Finding a suitable transverse speed of sound among crystals that contain germanium

Here the question is which of 10 crystals that contain germanium reaches a transverse speed of sound of 3.8 km/s, within 0.1 km/s. The candidates are calculated with MACE-MPA-0 in MACE 0.3.16, one at a time.

Earlier calculations already give the mean nearest-neighbour distance of each candidate, as listed in the table below.

| candidate | structure | mean nearest-neighbour distance (Å) |
|---|---|---|
| V2Ni6Si3Ge | P3m1 | 2.3985 |
| SiGe | P-6m2 | 2.3988 |
| CoWGe | P3_112 | 2.5447 |
| Ge3Sn5 | P-43m | 2.6917 |
| CdGeN2 | R3m | 1.9528 |
| Si3Ge3N8 | C2 | 1.7757 |
| Mg2GeO4 | P-3m1 | 1.8718 |
| ZrGeO3 | cubic perovskite | 2.2497 |
| Si3GeSn2 | Cm | 2.4755 |
| GeSn3O8 | P2/m | 2.0094 |

In earlier results for crystals that contain germanium, the mean nearest-neighbour distance and the transverse speed of sound have mostly moved in opposite directions, so that a larger mean nearest-neighbour distance usually means a lower transverse speed of sound. We follow this pattern when choosing the next candidate.

First we calculate Si3GeSn2 and obtain 2.4 km/s.

Below the target: a smaller mean nearest-neighbour distance is needed, and GeSn3O8, at 2.0094 Å, gives 3.8 km/s.

This matches the target within the tolerance, so this crystal is the one we were looking for.